Screening crystals of space group C2/m for a target electronic permittivity

The aim of this search is to find which of 12 crystals of space group C2/m has an electronic permittivity of 4.834, within 0.100. The electronic permittivity is calculated for one candidate at a time with PBEsol in VASP.

The table below records the band gap of the candidates, taken from earlier calculations.

```
candidate  band gap (eV)
Y2ScCu3O6          2.493
Li2HF              4.833
ScAl5N6            2.513
Na3Y2InS6          1.865
Si3CO8             3.079
Sr2PtSO6           1.862
Cd2HgC3N6          1.296
VInO4              2.901
LiGaSiO4           3.537
PbGeO3             1.157
Na2AlGaO4          3.769
Zr2HfSiO8          2.507
```

Earlier results for crystals of space group C2/m show that those with a larger band gap mostly have a lower electronic permittivity, and this guides the choice of candidates.

The search started from VInO4, for which the calculated electronic permittivity is 4.115.

The result lies below the target. Accordingly, Zr2HfSiO8 was selected, whose band gap of 2.507 eV is smaller. Its calculation yielded 4.838.

This crystal meets the requirement, and the search is accordingly closed.